Screening crystals that contain caesium for a target elastic constant C12

Using SevenNet-l3i5 in SevenNet, we calculate the elastic constant C12 of 13 crystals that contain caesium in sequence until one reaches 94.43 GPa within 3.00 GPa.

The candidates and their volume per atom, as obtained in earlier calculations, are:

| candidate | structure | volume per atom (Å³) |
|---|---|---|
| Cs3K2AgSb2 | R-3m | 43.57 |
| Cs4PtRhF12 | P-3m1 | 20.11 |
| CsKSn2Br6 | P4/mmm | 40.34 |
| CsZr2BiO6 | P4/mmm | 15.02 |
| CsBiF4 | R-3m | 20.36 |
| Cs2AuPtO6 | Fm-3m | 15.56 |
| CsLiMoO4 | F-43m | 22.51 |
| Cs2AgPBr6 | P4/mmm | 33.09 |
| Cs3CuS | P6_3/mmc | 47.95 |
| Cs2CuPBr6 | P4/mmm | 31.17 |
| CsNbO3 | P4mm | 18.95 |
| CsRbGeF6 | P3m1 | 18.90 |
| Cs4PtIrF12 | P-3m1 | 20.14 |

Guided by earlier results for crystals that contain caesium, in which the elastic constant C12 is mostly lower where the volume per atom is larger, the search proceeds accordingly. For Cs4PtRhF12, the first candidate, the elastic constant C12 comes out as 15.59 GPa. This is too low, so a crystal with a smaller volume per atom follows: CsZr2BiO6, with 15.02 Å³. It gives 93.62 GPa. The search concludes with this crystal, which matches the target.